# Search over strain along [110] under uniaxial stress for a specified uniaxial stress of TmVO4 (I4_1/amd)

At what strain along [110] under uniaxial stress does TmVO4 (I4_1/amd) have a uniaxial stress of -1.308 GPa, within 0.100 GPa? This is determined by calculation, using PBE in VASP 6.6.1. The settings that can be calculated are -2, -1, +1 and +2 %. Values in between cannot be run.

A first calculation at +1 % yields 0.681 GPa. The value so far is too high. Since more stretching needs more tensile stress, the next setting is -1 %, on the side this indicates. It gives -0.668 GPa. On a linear estimate the target lies at roughly -1.9 %, so the next run was at -2 %. It gives -1.367 GPa. This meets the target of -1.308 GPa within tolerance. The search is complete after three runs.